# Search over share of Nb replaced by Ta for a specified lattice parameter a of NbGe2 (P6_222)

The aim is to find the share of Nb replaced by Ta that brings the lattice parameter a of NbGe2 (P6_222) to 5.066 Å, within a tolerance of 0.001 Å. The calculations are carried out with optB88-vdW in CP2K 2026.2. Calculations could be carried out only at the following settings: 0, 33.3, 66.7 and 100 %.

Starting at 0 %, the calculation yielded 5.071 Å.

Because the first run was made at the extreme setting and its result was too high, the search can proceed in one direction only. The run at 33.3 % followed and gave 5.066 Å. The target is thus met within the tolerance, and the search concludes.